The task is to pick out, from 11 crystals of space group R-3m, a crystal whose elastic constant C44 is 44.04 GPa within 6.00 GPa. Each candidate is calculated in turn with PET-OMat-S, using UPET 0.3.1.

The table below lists the mean nearest-neighbour distance for each candidate, taken from earlier calculations.

\begin{tabular}{lr}
\hline
candidate & mean nearest-neighbour distance (Å) \\
\hline
CoPt3Si8 & 2.4176 \\
SrSnSe2 & 3.0975 \\
CoNi2RuSi8 & 2.3455 \\
HfNiSi4 & 2.3938 \\
Nb2Ni3Ag & 2.5947 \\
Hf5SiN8 & 2.0475 \\
Bi2SbCl & 3.1018 \\
Hf3Nb2N5 & 2.2401 \\
Si5PbN8 & 1.8688 \\
Zr2FePd3 & 2.7068 \\
Hf5Al2C3 & 2.4127 \\
\hline
\end{tabular}

Among crystals of space group R-3m, a larger mean nearest-neighbour distance has mostly gone with a lower elastic constant C44 in earlier results. That helped decide which candidate to try.

Starting with Hf5Al2C3, the result was 100.54 GPa. Since the result is above the target, I moved to a larger mean nearest-neighbour distance and took Zr2FePd3 (2.7068 Å), which gave 46.25 GPa. Since that is close enough to 44.04 GPa, this crystal is the one the search was meant to find, and the search ends after two runs.